Calculations with CHGNet 0.3.0, run in the chgnet package, are used here to find the biaxial strain in the (0001) plane that brings the mean nearest-neighbour distance of CoNiSi4 (R-3m) to 2.282 Å within 0.001 Å. The calculations can only be run at a fixed set of settings: 0, +1, +2 and +3 %.

Starting at 0 %, the calculation gives 2.304 Å. With the first run at a limit of the range and its value too high, the remaining candidates all lie on one side. Trying +2 % next gives 2.282 Å. This lands close enough to the target of 2.282 Å, and the search stops there.